**Finding the strain along [010] under uniaxial stress that gives W7Mo (C2/m) a chosen uniaxial stress**

The question was at which strain along [010] under uniaxial stress the uniaxial stress of W7Mo (C2/m) reached -3.6 GPa, within 0.4 GPa. We answered it with SevenNet-l3i5 calculations in SevenNet. We could run the calculations at -1.6, -0.8, +0.8 and +1.6 % and at no other settings.

At +1.6 %, the first run gave 3.7 GPa.
The current value was too high. The next step followed from the fact that more stretching needs more tensile stress. We chose -0.8 %. It gave -1.9 GPa.
The linear estimate from the last two runs was about -1.53 %. The nearest setting we could use was -1.6 %. There the value was -3.8 GPa.
That fell within the tolerance. No further run was needed.